I need the pressure at which WMo3Se2S6 (Cm) has a lattice parameter b of 3.153 Å, with a tolerance of 0.002 Å. To find it I ran LDA calculations in SIESTA 5.4.2 at several settings. Only the following settings can be run: 0, 1.5, 3 and 6 GPa.

The first run, at 0 GPa, gives 3.164 Å.
The value so far is too high. Since pressure usually shortens the lattice parameters, I moved to 3 GPa, which gave 3.140 Å.
The straight line through the last two results meets the target at about 1.4 GPa. At 1.5 GPa, the closest setting, the result is 3.152 Å.
1.5 GPa meets the target with 3.152 Å, so the search ends after three runs.